Tuning the lattice parameter a of Ba4Zr3TiO12 (P4/mmm) by pressure

For Ba4Zr3TiO12 (P4/mmm), we look for the pressure that gives a lattice parameter a of 4.1188 Å within 0.0030 Å, using r2SCAN calculations in VASP. Runs are possible only at 0, 2, 4, 6 and 8 GPa, and the search therefore stays within this set.

Starting at 0 GPa, we find 4.1662 Å. So far the value is too high. We know that pressure usually shortens the lattice parameters. The next run therefore uses 4 GPa and returns 4.1345 Å. From a linear estimate through the last two points, the target lies at about 6.0 GPa. At the nearest setting, 6 GPa, we find 4.1198 Å. This is close enough to the target of 4.1188 Å, and the protocol ends after three runs.